# Worked exercise: searching crystals that contain beryllium for a given band gap

Problem: which of 12 crystals that contain beryllium has a band gap of 7.88 eV, within 0.30 eV? We calculate the band gap one candidate at a time, with r2SCAN in VASP.

We already know the formation energy for every candidate from earlier calculations. They are collected in the following table.

```
candidate              structure  formation energy (eV/atom)
BeHgF3          cubic perovskite                      -2.098
BeS                     wurtzite                      -1.220
BeO                     P4_2/mnm                      -2.998
BeSn2Pb3Te6                 C2/m                      -0.283
BeTe                    wurtzite                      -0.460
BePbTeC               I2_12_12_1                       0.544
BeSiAs2                    I-42d                      -0.299
ZnBe5Cd3Hg3S12              P31m                      -0.705
BeCd4Te3Se2                   Cm                      -0.605
Mg3BeGe4P8                    C2                      -0.344
CaBe6CdS8                  P-42m                      -1.107
BeF2                      P6_222                      -3.506
```

We can use a trend found in earlier results for crystals that contain beryllium. In these crystals, the band gap is mostly smaller where the formation energy is higher. That guides our choice.

Step 1: calculate BeSn2Pb3Te6. The result is 0.31 eV.

That value is too low. A lower formation energy should help, so we try BeF2 (-3.506 eV/atom). The result is 8.94 eV.

From the last two points, a straight line predicts a formation energy of roughly -3.110 eV/atom. The nearest remaining crystal is BeO, with -2.998 eV/atom. It yields 8.05 eV.

The result agrees with the target 7.88 eV within the tolerance. The search ends with this crystal after three runs.